Problem: among 15 crystals of space group Pmm2 that contain oxygen, find one with a band gap within 0.100 eV of 1.116 eV. Method: PBEsol, in VASP 6.6.1, calculating one candidate after another. From earlier calculations we already know the formation energy of every candidate. These values are collected in the following table.

```
candidate      formation energy (eV/atom)
LaNbPb2S5O                          -1.10
LiMn2InO4                           -1.49
RbLaSeO                             -1.99
NaYSO                               -2.08
GaCuSn2O6                           -1.26
KLaHfTiO6                           -3.29
Sc2NbPb4BiO12                       -2.02
LiScHf2O6                           -3.20
TaNbV2O8                            -2.51
WGeO5                               -1.74
NaVSeO                              -1.26
SrHf2SnO6                           -3.04
TiTaNbVO8                           -2.66
KVSO                                -1.37
SrHf2PbO6                           -3.07
```

Since earlier results for crystals of space group Pmm2 that contain oxygen show the band gap mostly falling as the formation energy rises, we choose candidates with this in mind.

The first candidate is NaVSeO, and its band gap comes out as 0.000 eV. We are below the target, so we move to RbLaSeO, with a lower formation energy of -1.99 eV/atom. Its result is 1.101 eV. This crystal meets the requirement, and we stop here after two runs.